## Dependence of the minimum direct gap of MgO (P6_3/mmc) on strain along [0001] under uniaxial stress

For MgO (P6_3/mmc), we seek the strain along [0001] under uniaxial stress at which the minimum direct gap comes to 3.46 eV within 0.01 eV, using LDA calculations in GPAW. Calculations are available only at 0, +0.75, +1.5 and +2.25 %, so the answer must be chosen from these settings.

Starting at +2.25 % gives 3.40 eV. The value from the first run, made at a limiting setting, falls below the target. The search therefore continues on the only side left, where +0.75 % gives 3.46 eV. This agrees with the target of 3.46 eV within the tolerance, so the search ends after two runs.